Goal: a mean nearest-neighbour distance of 2.18 Å, within 0.02 Å, among 11 crystals that contain antimony. Candidates are run singly with PBEsol in GPAW. The candidates, with their known mean atomic mass:

| candidate | structure | mean atomic mass (u) |
|---|---|---|
| AlGa2SbAs2 | Imm2 | 73.01 |
| AlIn3Sb2As2 | Cmm2 | 95.60 |
| Al4SbAsN2 | P3m1 | 41.58 |
| CuSbS2 | Pmn2_1 | 62.36 |
| Al4Sb3P | Pmm2 | 63.02 |
| Al2SbAs | Pmn2_1 | 62.66 |
| AlSbO4 | I-4 | 35.46 |
| GaIn2SbAs2 | P3m1 | 95.16 |
| Ga6Bi5Sb | Pmm2 | 132.08 |
| Al6Sb3AsP2 | Cm | 55.34 |
| K2AgBiSb2 | P-4m2 | 106.43 |

The choice is guided by earlier results for crystals that contain antimony: where the mean atomic mass is higher, the mean nearest-neighbour distance is mostly larger as well. First run: Al4Sb3P, giving 2.52 Å. AlSbO4 follows, chosen for its lower mean atomic mass of 35.46 u. Result: 1.78 Å. The last two results, joined by a straight line, point to a mean atomic mass of about 50.36 u. Next is Al6Sb3AsP2 (55.34 u): 2.46 Å. Linear estimate: mean atomic mass near 47.15 u. The nearest remaining candidate, Al4SbAsN2 at 41.58 u, gives 2.17 Å. The target is met within the tolerance, and this crystal ends the search.